Minimum direct gap among sheets that contain antimony

Among 10 sheets that contain antimony, the one sought has a minimum direct gap of 1.28 eV, allowing 0.03 eV. Its minimum direct gap is obtained candidate by candidate with PBE+D4 in CP2K.

Known values of the mean nearest-neighbour distance from earlier calculations are collected for all candidates here.

```
candidate             form  mean nearest-neighbour distance (Å)
InBi2SbS6     single layer                                 2.67
Bi2Sb2Te3Se3  single layer                                 2.92
InBi2SbTe6    single layer                                 3.02
BiSbTe2Se         2 layers                                 3.01
InSbSe3       single layer                                 2.78
Bi2SbAsTe5Se      2 layers                                 2.96
Bi3SbTe6          2 layers                                 3.08
InBi2SbSe6    single layer                                 2.81
BiSbTe3       single layer                                 3.06
Sb2Te2Se          3 layers                                 2.97
```

In earlier results for sheets that contain antimony, crystals whose mean nearest-neighbour distance is larger mostly had a smaller minimum direct gap. The search follows this rule within the family.

A first calculation, for InBi2SbTe6, yields 0.87 eV. The value is below the target. A candidate with a smaller mean nearest-neighbour distance, Bi2Sb2Te3Se3 at 2.92 Å, gives 0.70 eV. Contrary to the rule of thumb, Bi2Sb2Te3Se3 lands further from the target. Other factors besides mean nearest-neighbour distance play a part. Since the result falls short of the target, InBi2SbS6 follows, its mean nearest-neighbour distance being smaller at 2.67 Å. The result is 1.35 eV. Since the result exceeds the target, InSbSe3 follows, its mean nearest-neighbour distance being larger at 2.78 Å. The result is 1.29 eV. This is the crystal the search was looking for, found after four runs.